We search 9 crystals of space group Cm for a band gap of 0.417 eV, within 0.080 eV, calculating one candidate after another with PBE as implemented in SIESTA 5.4.2.

We already know the mean atomic mass of each candidate, collected in the table below.

| candidate | mean atomic mass (u) |
|---|---|
| Nb2AsP | 73 |
| Al5Ni2CuPtIr | 70 |
| Ga5InP6 | 54 |
| Y2SiGeO7 | 36 |
| HfCdO3 | 68 |
| Al2In3BN6 | 41 |
| MgZn3CdO5 | 41 |
| Cd6SnTe6Se | 117 |
| Ge2TeS | 76 |

Looking at earlier results for crystals of space group Cm, a higher mean atomic mass usually comes with a smaller band gap. The search makes use of this.

First up is HfCdO3, which gives 2.067 eV. The last result is too high, which points to a crystal with a higher mean atomic mass. For Cd6SnTe6Se, with 117 u, we get 0.000 eV. With the result below the target, we try Ge2TeS, whose mean atomic mass of 76 u is lower. Its result is 0.699 eV. Where does this leave the search? Judging by the results and the rule used to choose candidates, the wanted mean atomic mass lies between 76 u and 117 u. None of the remaining candidates sits in that window, so the search ends after three runs. The best we found was 0.699 eV for Ge2TeS.